# Search among crystals that contain gallium for a target mean nearest-neighbour distance

The question was which of 12 crystals that contain gallium has a mean nearest-neighbour distance of 2.54 Å, within 0.04 Å. We calculated the mean nearest-neighbour distance for one candidate at a time with rev-vdW-DF2 in VASP. The candidates and their already known mean atomic masses were as follows.

| candidate | structure | mean atomic mass (u) |
|---|---|---|
| GaMo2C | P6_3/mmc | 68 |
| GaInTeSe | R3m | 98 |
| CrGaS2I2 | Pmm2 | 73 |
| GaInSe2 | Cm | 86 |
| ScGa3B2N6 | P3m1 | 30 |
| AlGaIn2Te4 | P3m1 | 105 |
| GaSb3Te2Se4 | Cm | 101 |
| AlGa3Sb2N2 | Cm | 63 |
| GaB5As3N3 | P-6m2 | 33 |
| GaSbTe2Se | R3m | 105 |
| GaB3P2N2 | Pmm2 | 24 |
| Ga4GeTe6S | P-3m1 | 96 |

For crystals that contain gallium, earlier results indicated that the mean nearest-neighbour distance is mostly larger where the mean atomic mass is higher. The choice was guided by this.

A first calculation for GaInTeSe gave 2.66 Å.

The value was above the target. We moved to a lower mean atomic mass and took GaInSe2 (86 u), which gave 2.55 Å.

This crystal met 2.54 Å, which ended the search after two runs.